At which strain along [11-20] under uniaxial stress does the density of Hf3Ti2N5 (R-3m) reach 10.697 g/cm³, within 0.004 g/cm³? This is determined by calculations with MACE-MPA-0 in MACE. No settings other than -1, -0.5, 0, +0.5 and +1 % were considered in the calculations.

The value obtained in the first run, at +0.5 %, is 10.674 g/cm³. The next run used 0 %, which gave 10.696 g/cm³. This setting was chosen on the side indicated by physics, since stretching a crystal usually lowers its density and the preceding value was too low. The deviation from the target is within the tolerance. The search was therefore closed.